ZnPbSeS (P3m1): finding the strain along [0001] under uniaxial stress that gives the wanted minimum direct gap

Here we look for a strain along [0001] under uniaxial stress that brings the minimum direct gap of ZnPbSeS (P3m1) to 0.529 eV. The tolerance is 0.007 eV. The runs use PBEsol in GPAW 26.7.0. The geometry of each crystal was relaxed earlier, using rev-vdW-DF2. Keep the available settings in mind. They are -1.5, 0, +1.5 and +3 %, and nothing in between.

The first run, at 0 %, gives 0.433 eV. Too low. We do not yet know which way the setting should move. A second run at −1.5 % gives 0.396 eV. Draw a straight line through the last two results. It hits the target near +3.9 %. We run at +3 %, the closest setting we have, and get 0.527 eV. The search ends here, after three runs, since this result meets the target within the tolerance.